Among 11 crystals that contain tellurium, we look for one whose density is 6.29 g/cm³, give or take 0.20 g/cm³, using LDA in SIESTA 5.4.2 to calculate one candidate after another. For each candidate, the table below gives its mean atomic mass, which is known beforehand.

```
candidate   structure  mean atomic mass (u)
Pb3TeSe2         C2/c                 151.2
Mg2Zn3TeS4        R3m                  50.1
HfSiTe         P4/nmm                 111.4
WTeSe          P6_3mc                 130.1
BiSbTe3          P2/m                 142.7
Ga2TeSe        P4/mmm                  86.5
ScGe3BiTe6        R3m                 112.5
NbTeS             R3m                  84.2
PtSn3Te8         C2/m                 131.0
Cd6Te4SeS          Cm                 108.0
ReTeS          P6_3mc                 115.3
```

A pattern from earlier results for crystals that contain tellurium helps here: those whose mean atomic mass is higher mostly have a density that is higher.

The first candidate is HfSiTe, with a density of 9.11 g/cm³. The value is above the target, so the next choice is Mg2Zn3TeS4, with a lower mean atomic mass of 50.1 u, and it gives 3.85 g/cm³. A straight line through the last two results puts the target at a mean atomic mass of about 78.5 u. Of the crystals left, NbTeS comes nearest, at 84.2 u, and gives 6.34 g/cm³. This crystal meets the target, and the search stops here.